Progress on finding the strain along [001] under uniaxial stress that gives Mn3Ge (Pm-3n) the wanted density

At what strain along [001] under uniaxial stress does the density of Mn3Ge (Pm-3n) come to 8.825 g/cm³, within 0.007 g/cm³? To answer this, we ran calculations with PBEsol in VASP at a sequence of settings. The calculations could only be carried out at -2, -1, 0, +1 and +2 %, so the answer has to be read from these settings.

A first run at +1 % yielded 8.794 g/cm³. Since stretching a crystal usually lowers its density, and the value found so far was too low, the search shifted to 0 %, where the result was 8.827 g/cm³. That is close enough to the target of 8.825 g/cm³, and no further runs were needed. Exactly 8.825 g/cm³ would, on interpolating between the runs, be reached at about +0.06 %.